# Finding the pressure that gives SiGeO4 (P2_1) the wanted minimum direct gap

To find out at which pressure the minimum direct gap of SiGeO4 (P2_1) equals 5.345 eV within 0.003 eV, a series of r2SCAN runs was made in GPAW. The available runs cover 0, 2, 4 and 8 GPa, and nothing in between or beyond.

At 0 GPa, the first result is 5.271 eV. At the end of the range, the first run gave a value that is too low. That leaves settings on one side only. Next is 2 GPa, which gives 5.315 eV. From the last two runs, a linear estimate gives roughly 3.4 GPa. The next run is at 4 GPa, the nearest available, and gives 5.337 eV. Right direction, too small a step. A run further along, at 8 GPa, comes out at 5.354 eV. The results for 4 GPa and 8 GPa bracket the target of 5.345 eV, and there is no setting between them. Neither is within the tolerance, so the search stops without a match. The nearest result is 5.337 eV, from 4 GPa. Connecting the two results by a straight line, the target is met at about 5.9 GPa.